### Finding the pressure that gives BaTe (rock salt) a target minimum direct gap

At which pressure does the minimum direct gap of BaTe (rock salt) come to 1.780 eV, within 0.007 eV? To answer this, PBEsol calculations are run in Elk 10.4.9 at several settings. Runs are available only at the following settings: 0, 0.5, 1 and 2 GPa.

The first run, at 0 GPa, gives 1.829 eV. With the first run at the edge of the available settings already too high, the search can only continue in one direction. It proceeds to 0.5 GPa, where the result is 1.794 eV. This is closer, but the target has not yet been reached. The next run continues in the same direction, at 2 GPa, and gives 1.692 eV. The target lies between the results at 0.5 GPa and 2 GPa, so the next run is at 1 GPa, between the two. It gives 1.760 eV. No available setting meets the tolerance. The neighbouring settings 0.5 GPa and 1 GPa give results on either side of 1.780 eV, and of the two, 0.5 GPa comes closest with 1.794 eV. Interpolating linearly between them places the target near 0.71 GPa.